Tuning the volume per atom of Cd2AsCl (R-3m) by pressure

Calculations with PBE in GPAW are used to determine the pressure at which Cd2AsCl (R-3m) has a volume per atom of 21.961 Å³, within 0.100 Å³. Calculations are available only at 0, 2, 4 and 6 GPa, so the question can be answered only for these settings.

The first run, at 0 GPa, gives 24.465 Å³. Given that pressure lowers the volume per atom, and that the present value is too high, the setting 4 GPa follows. Its result is 22.608 Å³. A linear estimate based on the last two results gives about 5.4 GPa. At 6 GPa, the nearest available setting, the value is 21.919 Å³. With this value inside the tolerance, no further runs are needed.